Using PySCF with PBE0, we calculate the minimum direct gap of 8 crystals that contain carbon one at a time, until one reaches 1.04 eV within 0.10 eV. Structural relaxation was done separately, with PBEsol. Below, every candidate appears with its known mean atomic mass.

| candidate | structure | mean atomic mass (u) |
|---|---|---|
| SnC | P6_3mc | 65.36 |
| TiSiC2 | P6_3mc | 24.99 |
| In2CS | P3m1 | 68.43 |
| VAlC2 | P6_3mc | 25.49 |
| SiC | P6_3mc | 20.05 |
| VGaC2 | P6_3mc | 36.17 |
| TaAlC2 | P6_3mc | 57.99 |
| SiC3 | P3m1 | 16.03 |

Earlier results for crystals that contain carbon show that those with a higher mean atomic mass mostly have a smaller minimum direct gap. This guides the choice of candidates. We start with TaAlC2, which gives 2.54 eV. With the result too high, we turn to In2CS, which has a higher mean atomic mass (68.43 u). Result: 1.10 eV. With this result, the crystal that was looked for is found after two runs.